**Finding the biaxial strain in the (100) plane that gives Ga2In2Sb3As (Pm) the wanted density**

To find the biaxial strain in the (100) plane that brings the density of Ga2In2Sb3As (Pm) to 5.615 g/cm³, within a tolerance of 0.010 g/cm³, a sequence of r2SCAN calculations was run with VASP. It should be kept in mind that the available settings are limited to -3, -2, -1 and 0 %.

The first run, at 0 %, gives 5.532 g/cm³.

The result so far was too low, and since stretching a crystal usually lowers its density, the next run used -1 %, which gave 5.614 g/cm³.

The result is therefore close enough to the target, and the search concluded after two runs.